### Finding a crystal with a set ionisation energy among films with (010) faces

One of 10 films with (010) faces is wanted whose ionisation energy is 5.4 eV within 0.1 eV. The ionisation energy comes from HSE06@PBE runs in GPAW, one crystal per run. Relaxation of the structures had been done earlier, with PBE.

For every candidate, the band gap is already available from previous calculations and is listed below.

```
candidate,crystal structure,film,band gap (eV)
Cd3TeSeS(010),Imm2,4.4 Å,2.35
BaF2(010),Pnma,8.2 Å,7.76
SiGeO4(010),P2_1/c,6.6 Å,4.65
AlGaIn2As4(010),Cm,10.5 Å,1.41
MgSn2O3(010),P2_1/m,4.0 Å,3.44
SnSiO4(010),Cmmm,6.5 Å,3.17
Zn2Cd2Hg2Te3Se3(010),–,"9 Å, Se at the surface",1.42
AlGa2InP4(010),Cm,7.9 Å,2.43
ZnSiN2(010),Pna2_1,15.8 Å,3.94
Si2GeN4(010),P2_1/m,4.5 Å,1.76
```

In earlier results for films with (010) faces, band gaps and ionisation energies mostly rise together: a larger band gap, a higher ionisation energy. The selection follows this trend.

1. The calculation for ZnSiN2(010), the first candidate, yields 7.1 eV.
2. The value exceeds the target, so the next candidate has a smaller band gap. Si2GeN4(010), at 1.76 eV, gives 6.8 eV.
3. Since that is too high, AlGaIn2As4(010), with a smaller band gap of 1.41 eV, is next. Result: 5.4 eV.

This crystal is the one sought, and the search ends here.